# Finding the biaxial strain in the (11-20) plane that gives Mg6ZnO7 (R-3m) a chosen density

This section describes a search for the biaxial strain in the (11-20) plane that brings the density of Mg6ZnO7 (R-3m) to 3.934 g/cm³, within a tolerance of 0.005 g/cm³. All runs used PBE in VASP 6.6.1. The setting can take only the values -0.5, 0, +0.5 and +1 %, and no other values were available for the calculations.

A first run at 0 % gives 3.965 g/cm³. Our value is too high. We know that stretching a crystal usually lowers its density, so the next setting to try is +1 %, and it yields 3.905 g/cm³.

The linear estimate based on the last two runs is about +0.52 %. At +0.5 %, the nearest setting available, the result is 3.935 g/cm³. This is within the tolerance of the target, and the search ends here.

The following table gives the complete list of runs, kept in the order in which they were done.

```
strain (%)	density (g/cm³)
0	3.965
1	3.905
0.5	3.935
```